The task is to identify which of 10 films with (11-20) faces has an electron affinity within 0.04 eV of 3.83 eV, calculating the electron affinity with optB88-vdW in SIESTA for one candidate at a time. Before the property calculations, each structure was relaxed with PBEsol. The candidates and their band gaps, as obtained in earlier calculations, are as follows.

| candidate | crystal structure | film | band gap (eV) |
|---|---|---|---|
| LiGaO2(11-20) | R-3m | 8.7 Å | 2.61 |
| ScAl2B3N6(11-20) | – | 9 Å, Sc at the surface | 2.41 |
| GaP(11-20) | wurtzite | 15.3 Å | 1.39 |
| Sn2SeS(11-20) | R-3m | 4.1 Å | 1.27 |
| ZnSiN2(11-20) | R3m | 4.6 Å | 1.07 |
| AlBiO3(11-20) | R3c | 8.0 Å | 2.06 |
| GaInSbP(11-20) | R3m | 8.4 Å | 0.90 |
| InAgO2(11-20) | R-3m | 6.6 Å | 0.61 |
| GeTe(11-20) | R3m | 8.3 Å | 0.64 |
| TlBiTeSe(11-20) | R3m | 8.7 Å | 0.91 |

Earlier results show a trend for films with (11-20) faces. Those whose band gap is larger mostly have a smaller electron affinity, and this guides the selection.

First, LiGaO2(11-20) is calculated. Its electron affinity is 3.53 eV.

Too low. Next is AlBiO3(11-20), whose band gap is smaller at 2.06 eV. Result: 3.81 eV.

This crystal fits the requirement within the tolerance, which completes the search after two runs.